## Locating a target lattice parameter c for VAlBi (P3_112) by scanning the share of Bi replaced by Sb

We determine the share of Bi replaced by Sb at which the lattice parameter c of VAlBi (P3_112) reaches 7.151 Å within 0.007 Å, using PET-OMat-S calculations in UPET 0.3.1. The accessible settings are limited to 0, 33.3, 66.7 and 100 %.

Initially, at 100 %, the value is 7.042 Å. An initial calculation at the limit of the range gave a value below the target. Only settings in one direction are therefore left, and 33.3 % follows with 7.137 Å. Moving further in the same direction, we run at 0 % and obtain 7.172 Å. Although the target of 7.151 Å falls between the results for 0 % and 33.3 %, neither neighbouring setting is within the tolerance. The nearest result, 7.137 Å, comes from 33.3 %. Interpolating linearly gives an estimate of about 20 %.